**Search over biaxial strain in the (0001) plane for a chosen strain normal to the plane of MgZn3O4 (P3m1)**

I looked for the biaxial strain in the (0001) plane that gives MgZn3O4 (P3m1) a strain normal to the plane of -4.48 %, allowing 0.40 % either way. The calculations use rigid-ion Morse in LAMMPS 22 Jul 2025. The available runs cover -2.4, -1.2, +1.2 and +2.4 % and nothing in between.

Starting at -1.2 %, I obtain 1.62 %.

At this point the value was too high, and it is known that a crystal that is stretched in a plane usually gets thinner across it. Following that, I tried +2.4 %, which gave -4.30 %.

That is within the tolerance, so I ended the search here after two runs.